Goal: find, among 11 crystals of four elements, a crystal whose elastic constant C11 is 54.43 GPa within 10.00 GPa. Calculations use PET-OMat-S in UPET, one candidate at a time. Earlier calculations already give the volume per atom of every candidate, listed below.

```
candidate	structure	volume per atom (Å³)
Co2NiIrAs2	P-62m	13.118
ZrHfTi4N6	P3m1	10.409
NbAlRhW	P4mm	15.835
YV3Mn3Ge6	P6mm	15.039
Hf2TiVMo8	P-4m2	17.341
Y3Sc2InN6	P3m1	13.358
ZrHf4Ta5Si6	P3	17.388
CaCdGeSe3	P-6	27.553
TiNb2CN2	I4/mmm	10.888
NiPd2WSi2	P3m1	13.706
Cs2NaCoF6	Fm-3m	16.877
```

Among crystals of four elements, a larger volume per atom has mostly gone with a lower elastic constant C11 in earlier results, so the choice is made with that in mind.

Hf2TiVMo8 is calculated first and gives 280.78 GPa. With the value too high, CaCdGeSe3 comes next for its larger volume per atom of 27.553 Å³, and it gives 59.94 GPa. Close enough to 54.43 GPa. This crystal is the one, found after two runs.